### Finding the strain along [010] under uniaxial stress that gives Al3InN4 (Cm) a desired uniaxial stress

At which strain along [010] under uniaxial stress does the uniaxial stress of Al3InN4 (Cm) come to -2.1 GPa, within a tolerance of 0.4 GPa? To answer this, a series of PET-OMat-S calculations was run in UPET. Calculations are available only at -1.5, -0.75, +0.75 and +1.5 %, so the answer can be given only in terms of these settings.

At +1.5 %, the initial run produces 3.8 GPa. It is established that more stretching needs more tensile stress. As the value found up to this point is too high, the search continued at -0.75 %, where the calculation gave -2.0 GPa. This lies within the tolerance of the target, and the search therefore ends here.